Among 13 crystals that contain caesium, we look for one whose basal-plane lattice thermal conductivity at 300 K is 2.21 W/(m K), give or take 0.10 W/(m K), using PBEsol in VASP 6.6.1 to calculate one candidate after another.

Earlier calculations give the transverse speed of sound of each candidate, as listed below.

```
candidate,transverse speed of sound (km/s)
CsZnAs (P-6m2),2.06
CsAlC2O6 (R-3),3.02
Cs2HgO2 (I4/mmm),1.27
CsKS (P4/nmm),1.54
CsLiSe (P4/nmm),1.73
CsCdP (P4/nmm),1.75
CsLaTe2 (R-3m),1.66
CsYSe2 (R-3m),2.15
CsLiS (P4/nmm),2.00
CsCd4P3 (P4/mmm),1.80
CsZnSb (P-6m2),1.86
CsLaSe2 (R-3m),1.93
CsMg4P3 (P4/mmm),2.80
```

The search is guided by earlier results for crystals that contain caesium, in which a higher transverse speed of sound usually came with a higher basal-plane lattice thermal conductivity at 300 K.

First up is CsYSe2, which gives 2.78 W/(m K). The value is above the target, so the next choice is CsLaSe2, with a lower transverse speed of sound of 1.93 km/s, and it gives 2.21 W/(m K). That is close enough to the target to end the search, after two runs, with this crystal.